# Searching crystals of space group Amm2 for a chosen effective electron mass

Which of 10 crystals of space group Amm2 has an effective electron mass of 0.66 mₑ, within 0.02 mₑ? We calculate the effective electron mass for one candidate at a time with LDA in VASP. The structures were relaxed beforehand with PBEsol. Earlier calculations give the band gap of each candidate:

| candidate | band gap (eV) |
|---|---|
| Zr2HfSiO8 | 3.404 |
| BaSrZr2O6 | 3.183 |
| ZrHfSi2O8 | 2.789 |
| BaCaZr2O6 | 3.305 |
| BaZr2PbO6 | 3.366 |
| ZrHfGe2O8 | 1.020 |
| Ba2SrTi3O9 | 2.000 |
| La2YScO6 | 3.233 |
| Zr2HfSnO8 | 2.905 |
| TaSbO5 | 1.171 |

A guide for crystals of space group Amm2: when the band gap is larger, the effective electron mass is mostly larger. Earlier results show this.

The first candidate is TaSbO5. Its effective electron mass comes out as 0.47 mₑ.

The result falls short of the target, so a larger band gap is needed. Ba2SrTi3O9 has 2.000 eV and gives 0.65 mₑ.

That matches the target of 0.66 mₑ. The search ends here.